The aim was to find the biaxial strain in the (0001) plane for which the effective hole mass of NaCNO (R3m) equals 2.51 mₑ to within 0.01 mₑ. To this end, PBEsol calculations were run with VASP. The accessible settings are restricted to -1.5, -0.75, 0, +0.75 and +1.5 %, and no runs are possible at any other value.

Initially, 0 % was used, and 2.44 mₑ was obtained. The first value lies below the target. To establish which way to proceed, a second run was carried out at −1.5 %. The result was 2.37 mₑ. A linear estimate from the two most recent runs gives about +1.50 %. Since +1.5 % is the nearest available setting, it was used. The result was 2.51 mₑ. This lies within the tolerance, and the search is ended.